This entry seeks the biaxial strain in the (001) plane at which Ti3VC2N2 (Cm) has a density of 5.35 g/cm³. A deviation of 0.02 g/cm³ is accepted. The runs use PW91 in SIESTA. Runs are available only at the following settings: -3.6, -2.4, -1.2 and 0 %.

At 0 % the result is 5.29 g/cm³.

It is known that stretching a crystal usually lowers its density. The value reached so far is too low. The next run therefore uses −1.2 %. Its result is 5.38 g/cm³. Between −1.2 % and 0 % there is no further setting. Their results enclose the target of 5.35 g/cm³. Each misses the tolerance. The best available result is 5.38 g/cm³, from −1.2 %. Interpolating linearly gives about −0.8 % for the target.